This search looked for a crystal among 11 films that contain gallium whose ionisation energy was 5.1 eV to within 0.1 eV. Each candidate was calculated separately with LDA in Quantum ESPRESSO. For each candidate, band gap was available from earlier calculations and is shown here.

```
candidate              crystal structure                     film  band gap (eV)
Li3AlGa2O6(100)                     C2/m                   12.9 Å           2.20
AlGaInN3(001)                       P2_1                    4.9 Å           1.29
Al2Ga2InP5(100)                     Imm2                    7.8 Å           1.03
Al2Ga3N5(110)                          –   8 Å, Al at the surface           1.65
AlGaSbAs(11-20)                      R3m                    4.1 Å           1.41
Ga2O3(100)                             –  12 Å, Ga at the surface           2.38
Ga2InAs3(100)                       Imm2                    6.1 Å           0.19
Ga3As2P(10-10)                         –   10 Å, P at the surface           1.11
GaInO3(10-10)                   P6_3/mmc                    8.6 Å           1.27
GaAgO2(11-20)                       P3m1                    4.6 Å           1.08
Al2Ga2In2SbAs5(11-20)                  –   8 Å, Sb at the surface           0.91
```

Candidates were picked using a trend seen in earlier results for films that contain gallium, where those with a larger band gap mostly showed a higher ionisation energy.

The first candidate was GaAgO2(11-20), with an ionisation energy of 6.3 eV.

Since the last result exceeded the target, Al2Ga2In2SbAs5(11-20) was tried next, as its band gap of 0.91 eV was smaller. It gave 5.1 eV.

Its result lay close enough to the target of 5.1 eV, so this was the crystal that was looked for.